One of 9 crystals that contain aluminium with a bulk modulus of 114.79 GPa, within a tolerance of 5.00 GPa, is sought. The candidates are calculated in turn with PET-OMat-S+D3(BJ), using UPET.

For each candidate, the formation energy has already been calculated. The values are given below.

```json
[
  {"candidate": "ScAl5N6", "structure": "C2/m", "formation energy (eV/atom)": -1.502},
  {"candidate": "AlInP2", "structure": "P-4m2", "formation energy (eV/atom)": -0.368},
  {"candidate": "ZnAlCuSe3", "structure": "Cm", "formation energy (eV/atom)": -0.586},
  {"candidate": "ZnAlGaSe4", "structure": "I-4", "formation energy (eV/atom)": -0.707},
  {"candidate": "GaAlN2", "structure": "P3m1", "formation energy (eV/atom)": -1.080},
  {"candidate": "Sc2AlN3", "structure": "R3", "formation energy (eV/atom)": -1.705},
  {"candidate": "Al3GaIn2P6", "structure": "Cm", "formation energy (eV/atom)": -0.405},
  {"candidate": "Al4As3P", "structure": "R3m", "formation energy (eV/atom)": -0.446},
  {"candidate": "Al2PN", "structure": "R3m", "formation energy (eV/atom)": -0.723}
]
```

In earlier results for crystals that contain aluminium, the bulk modulus mostly falls as the formation energy rises, a higher formation energy going with a lower bulk modulus. This trend guides the selection.

The calculation is first performed for ZnAlCuSe3, yielding a bulk modulus of 67.69 GPa.

The value is too low. The next candidate is therefore GaAlN2, whose formation energy is lower, at -1.080 eV/atom, and for which 189.97 GPa is obtained.

A straight line through the last two points meets the target at a formation energy of about -0.776 eV/atom. The candidate nearest to this among those left is Al2PN (-0.723 eV/atom), which gives 116.52 GPa.

The target of 114.79 GPa is met within the tolerance, and the search among the crystals ends here.